The task is to find the pressure at which Zr2TiPb3O9 (Cmmm) has a lattice parameter c of 4.038 Å, to within 0.004 Å. The calculations use r2SCAN in VASP 6.6.1. We can only run the calculation at the following settings: 0, 3, 6 and 12 GPa.

The first run, at 0 GPa, gives 4.073 Å. At this point the value is too high. Recall that pressure usually shortens the lattice parameters. Following this, we move to 6 GPa, which gives 4.029 Å. We now know the target falls between the results at 0 GPa and 6 GPa. At 3 GPa, a setting between them, we get 4.050 Å. Between 3 GPa and 6 GPa there is no further setting to try, and neither of them comes within the tolerance of the target, even though 4.038 Å lies between their results. The closer one is 6 GPa, giving 4.029 Å. Drawing a straight line between the two results, the target is reached at about 4.7 GPa.